The question is at which biaxial strain in the (001) plane the mean nearest-neighbour distance of ZnGeP2 (I-42d) reaches 2.3252 Å, within 0.0006 Å. Calculations with PBEsol in the unnamed plane-wave code answer it. Runs are available only at -1.5, -1, -0.5 and 0 %.

The search starts at 0 %. The result is 2.3361 Å. So far the result is too high. Because stretching a crystal usually moves its atoms apart, the search moved to -0.5 %. That run gave 2.3324 Å.

From a straight line through the last two runs, the target lies at about -1.47 %. At -1.5 %, the nearest setting, the result is 2.3250 Å. The target of 2.3252 Å is reached within the tolerance. The search ends here after three runs.